Which strain along [1-100] under uniaxial stress gives HfSiC2 (P3m1) a mean nearest-neighbour distance of 1.9373 Å, within 0.0005 Å? Each run is a PBEsol calculation in GPAW 26.7.0. Only the settings -2.4, -1.6, -0.8 and 0 % are open for runs.

Run 1 at 0 % yields 1.9479 Å.

The last result is too high, and stretching a crystal usually moves its atoms apart. The next run therefore uses −0.8 % and gives 1.9444 Å.

The last two points put the target near −2.42 % on a straight line. Run at −2.4 %, the nearest available, gives 1.9375 Å.

That is near enough to 1.9373 Å, so the search ends after three runs.